# Target formation energy among crystals of space group P2/m that contain carbon

Among 8 crystals of space group P2/m that contain carbon, one with a formation energy of −0.754 eV/atom (tolerance 0.050 eV/atom) is sought. Each candidate is calculated in turn with PBEsol in the unnamed code.

Earlier calculations give the volume per atom of each candidate:

```
candidate,volume per atom (Å³)
CaZrC4,12.4
TiTaNb2C4,10.7
CrMoC2S2,12.9
CrMoTe2C2,16.2
CrMoSe2C2,14.2
Th3B2C3,15.4
ZrTa2C3,11.4
TaNb2C3,11.0
```

The choice is guided by earlier results for crystals of space group P2/m that contain carbon: a larger volume per atom mostly means a higher formation energy. The first run, for CaZrC4, gives 0.074 eV/atom. Too high. Next is TiTaNb2C4, whose volume per atom is smaller (10.7 Å³). Result: −0.751 eV/atom. This crystal is therefore the answer, found after two runs.